Search among crystals of space group R-3m for a target minimum direct gap

The minimum direct gap was to come to 1.371 eV, within 0.200 eV, for one of 9 crystals of space group R-3m. The candidates were calculated singly with HSE06@PBE in GPAW 26.7.0. These calculations used structures relaxed previously with r2SCAN+D3(BJ).

The mean atomic mass of each candidate was already known and is listed below.

\begin{tabular}{lr}
\hline
candidate & mean atomic mass (u) \\
\hline
B4PN3 & 15 \\
Bi2S3 & 103 \\
CdCl2 & 61 \\
GaS & 51 \\
Zn3CdCl8 & 49 \\
CdBr2 & 91 \\
Bi2TeSe2 & 141 \\
Bi2Te3 & 160 \\
Bi2Se3 & 131 \\
\hline
\end{tabular}

For crystals of space group R-3m, a higher mean atomic mass had mostly gone with a smaller minimum direct gap in earlier results, and this was used to decide which candidate to try. The search began with CdBr2, which gave 4.053 eV. Too high, so the search moved to a higher mean atomic mass, choosing Bi2Te3 at 160 u. It gave 0.759 eV. A linear estimate from the last two results pointed to a mean atomic mass of about 147 u. The nearest remaining candidate was Bi2TeSe2 (141 u), which gave 1.181 eV. That result was within the tolerance, and the search among the crystals ended with this one.